The task is to find the strain along [001] under uniaxial stress at which Fe3C (Pnma) has a mean nearest-neighbour distance of 1.9820 Å, to within 0.0010 Å, using calculations with PBE in GPAW. The calculations in this exercise can only be run at the following settings: -2, -1, 0, +1 and +2 %.

The first calculation, at -2 %, yields 1.9769 Å. Since the value is too low and stretching a crystal usually moves its atoms apart, there is no need to test settings on the other side. The next run, at 0 %, produces 1.9863 Å.

The linear estimate based on the last two runs is about -0.9 %. Since -1 % is the nearest setting we have, we run there and find 1.9817 Å. The result is within the accepted tolerance, so we can stop.

For reference, all of these runs are collected in the following table in the order they were made.

\begin{tabular}{lr}
\hline
strain (\%) & mean nearest-neighbour distance (Å) \\
\hline
-2 & 1.9769 \\
0 & 1.9863 \\
-1 & 1.9817 \\
\hline
\end{tabular}